Using r2SCAN in the unnamed plane-wave code, I looked for the strain along [010] under uniaxial stress that brings the mean nearest-neighbour distance of AlGa6InSb6As2 (Imm2) to 2.5861 Å, to within 0.0006 Å. I should say that runs are possible at -2.4, -1.6, -0.8 and 0 % and at nothing in between.

I started at 0 %, which gave 2.5944 Å. The value so far is too high. Since stretching a crystal usually moves its atoms apart, the next setting belongs on the side that corrects this, so I tried -0.8 %, which gives 2.5905 Å. The linear estimate from the two latest runs is about -1.70 %. At -1.6 %, the nearest setting available, the result was 2.5864 Å. This result is close enough to 2.5861 Å, so no further runs are needed. The search took three runs in total.